For GaP (zinc blende), we look for the strain along [110] under uniaxial stress that brings the mean nearest-neighbour distance to 2.3514 Å, allowing a tolerance of 0.0008 Å. Each run is a calculation with r2SCAN in VASP. We should keep in mind that runs can only be made at the following settings: -2, -1, 0, +1 and +2 %.

A first run at +2 % yields 2.3603 Å. The value so far is too high. Since stretching a crystal usually moves its atoms apart, the next setting should lie on the side this indicates, and so we take 0 %, which gives 2.3593 Å. Since the change went the right way but not far enough, the next run is at -1 %. It gives 2.3512 Å. This is within the tolerance, and the search is complete after three runs. If we interpolate between the runs, the value of exactly 2.3514 Å falls near -0.98 %.